Calculations with PBEsol in PySCF are used to search 9 crystals of space group P3m1 that contain sulfur for one with a band gap of 0.249 eV, within 0.040 eV. Only one candidate is calculated at a time. Before the values were computed, the structures were relaxed with PBE. Below, each candidate is listed together with its known mean atomic mass.

```
candidate   mean atomic mass (u)
CdZnS2                     60.48
Hg3TeSeS                  140.07
Cd2PbSeS2                  95.85
Ca2CdHgS4                  65.17
ZnHgS2                     82.52
Zn2CdHgS4                  71.50
Cd6TeSe2S3                 88.02
Hg2PbSeS2                 125.25
Cd2SeS                     83.96
```

For crystals of space group P3m1 that contain sulfur, earlier results indicate that the band gap is mostly smaller where the mean atomic mass is higher. This trend is used in choosing the next candidate.

A first calculation is made for Cd6TeSe2S3, giving 0.000 eV. As the result is too low, Zn2CdHgS4 is taken next, its mean atomic mass of 71.50 u being lower. The calculation gives 0.525 eV. A straight line through the last two results puts the target at a mean atomic mass of about 80.18 u. Of the remaining candidates, ZnHgS2 comes nearest (82.52 u), and it gives 0.224 eV. The crystal sought has thus been found, after three runs.